Which biaxial strain in the plane normal to [001] puts the pressure of TiAl (P4/mmm) at 2.7 GPa, allowing 0.1 GPa either way? Runs with PBEsol in the unnamed code provide the answer. Runs were possible at a fixed set of values, namely -2.76, -2.15, -1.06 and −0.82 %.

The search begins at −0.82 %, which gives 1.0 GPa. The value stands too low at this point. Because stretching a crystal lowers the pressure in it, the right move is clear. The search goes to −1.06 %. There it finds 1.3 GPa.

By a linear estimate, the target lies near −2.18 %. The next run uses the closest setting, −2.15 %. It returns 2.7 GPa. The value falls within the tolerance. With three runs, the search is complete.